Target density of WSnSe2S2 (P2/m): search over the pressure

We search for the pressure that gives WSnSe2S2 (P2/m) a density of 6.834 g/cm³ within 0.030 g/cm³. The density is calculated with optB88-vdW in SIESTA. Only the settings 0, 1, 2 and 4 GPa are available for calculation.

At 0 GPa, the first run yields 6.306 g/cm³.
The search has so far given a value that is too low. We used the fact that pressure raises the density to choose the next setting. That setting is 2 GPa. The result is 6.592 g/cm³.
From a straight line through the last two results, the target lies at about 3.7 GPa. The next run is at 4 GPa and gives 6.820 g/cm³.
This is within the tolerance. The search is complete.

Every run described above appears in the table below, listed in the order it was made.

```
pressure (GPa)  density (g/cm³)
0                         6.306
2                         6.592
4                         6.820
```